The question addressed here is at which biaxial strain in the (10-10) plane the strain normal to the plane of InCuO2 (R-3m) equals −0.6 % to within 0.1 %. Calculations with PBEsol in VASP are used to answer it. The available runs are restricted to the settings -1, -0.5, +0.5 and +1 %.

The initial run is made at −0.5 % and gives 0.5 %.

It is known that a crystal that is stretched in a plane usually gets thinner across it. With the present value too high, the appropriate next setting is +0.5 %, and it gives −0.5 %.

With this result the target of −0.6 % is met within the tolerance, and the search ends.